Which of 9 crystals that contain selenium has a density of states near the Fermi level of 0.49 states/eV per atom, within 0.01 states/eV per atom? Candidates were calculated one at a time with optB88-vdW in CP2K 2026.2. The structures used here came from an earlier relaxation with PBEsol.

The candidates, with their mean atomic mass as already known:

| candidate | mean atomic mass (u) |
|---|---|
| GaAgTeSe (Cm) | 96.04 |
| TiSe (NiAs type) | 63.42 |
| ZrHfSnSe6 (P3m1) | 95.81 |
| TlCu2Se2 (I4/mmm) | 97.88 |
| KCu2Se2 (I4/mmm) | 64.83 |
| CuSe2 (Pnnm) | 73.83 |
| InGeBiSe4 (I-4m2) | 101.76 |
| GaGeBiSe4 (I-4m2) | 95.32 |
| GaTlTeSe (P4mm) | 120.17 |

Among crystals that contain selenium, earlier results had shown that the density of states near the Fermi level was mostly lower where the mean atomic mass was higher. The candidates were picked with this in mind.

For ZrHfSnSe6, the first candidate, the density of states near the Fermi level came out as 0.39 states/eV per atom. This was too low, so a crystal with a lower mean atomic mass came next: CuSe2, whose mean atomic mass was 73.83 u. It gave 0.49 states/eV per atom. That result was within the tolerance, and the search among the crystals ended with this one.